To find the pressure that gives Al3Cu3Ag2 (C2/m) a lattice parameter c of 5.6217 Å (within 0.0030 Å), I ran a series of PBEsol calculations in VASP 6.6.1. Of all the settings one might want, only 0, 2, 4 and 6 GPa can actually be computed.

The first calculation is at 0 GPa and yields 5.6442 Å.

Here it helps to recall that pressure usually shortens the lattice parameters. The value is currently too high, so the next run uses 2 GPa and gives 5.6222 Å.

That falls within the tolerance around the target, which ends the search.